Using SevenNet with SevenNet-0, we determine the biaxial strain in the (11-20) plane at which the density of WMoN2 (P3m1) comes to 10.71 g/cm³, allowing a tolerance of 0.01 g/cm³. Runs are limited to -0.75, 0, +0.75 and +1.5 %, and no intermediate settings are available.

Starting at 0 %, we obtain 10.65 g/cm³.

Physically, stretching a crystal usually lowers its density. As the value so far is too low, the next run was made with -0.75 %, which yields 10.71 g/cm³.

The result is within the tolerance of the target value, so no further runs are needed.